# Tuning the lattice parameter c of ZnSiO3 (Imm2) by share of O replaced by N

The question is at what share of O replaced by N the lattice parameter c of ZnSiO3 (Imm2) reaches 5.8702 Å, to within 0.0030 Å. It is answered by calculations with r2SCAN in the unnamed code. For reference, the available settings are 0, 5.56, 8.33 and 16.67 %, and no others.

Starting at 0 %, the result is 5.8506 Å. Value too low on the first run, at the limit of the range. With only one side left to try, 8.33 % is the obvious next step. It returns 5.8807 Å.

A straight line through the last two runs reaches the target at about 5.4 %. The nearest setting available is 5.56 %, which gives 5.8713 Å. That is within the tolerance of the target, so the search stops here after three runs.

Full list of runs, earliest at the top:

| share replaced (%) | c (Å) |
|---|---|
| 0 | 5.8506 |
| 8.33 | 5.8807 |
| 5.56 | 5.8713 |